This page tracks a search: what thickness of a film with (001) faces brings the mean nearest-neighbour distance of LiGe (I4_1/amd) to 2.709 Å, to within 0.001 Å? The calculations use PET-OMat-S in UPET 0.3.1. The workflow accepts only 5.7, 11.4, 17.1 and 22.9 Å as settings, so the answer has to come from this list.

Our first run uses 5.7 Å and returns 2.758 Å. Our first run sits at an extreme setting, and its value comes out too high. Only settings on one side remain, so we try 17.1 Å next, which gives 2.712 Å.

The last step goes the right way but not far enough, so we continue to 22.9 Å. It gives 2.709 Å. This meets the target of 2.709 Å: 22.9 Å gives 2.709 Å, after three runs in all.

The following table collects the runs described above in the order in which they were carried out.

```
thickness (Å)  mean nearest-neighbour distance (Å)
5.7                                          2.758
17.1                                         2.712
22.9                                         2.709
```